### Targeting a given volume per atom within crystals that contain sulfur

Which of 12 crystals that contain sulfur has a volume per atom of 20.7 Å³ within 0.3 Å³? To answer this, the volume per atom was calculated candidate by candidate using PET-MAD-S 1.6 in UPET 0.3.1.

For all candidates, the mean atomic mass is already known and is given in the following table.

```
candidate   structure  mean atomic mass (u)
In4Se3S3          R32                  79.2
Zn4SeS3           R3m                  54.6
BeCd2SeS2        Imm2                  62.8
InS            I4/mcm                  73.4
Mg4TeSeS2        P3m1                  46.0
HgPbS2          P-4m2                 118.0
Cd3Te2S        I4/mmm                 104.1
MgBe4Se4S        Imm2                  40.8
BaPbBiSbS6         Cm                  86.8
KAu3S2           C2/m                 115.7
MgZnCdHgS4         P3                  66.4
LiAl2AgS4         I-4                  37.1
```

Among crystals that contain sulfur, a higher mean atomic mass has mostly gone with a larger volume per atom in earlier results, and the selection was made accordingly.

1. The search starts with Mg4TeSeS2, which gives 26.1 Å³.
2. The result is too high. The next candidate, LiAl2AgS4, has a lower mean atomic mass (37.1 u) and gives 20.6 Å³.

This crystal meets the criterion, and the search stops here.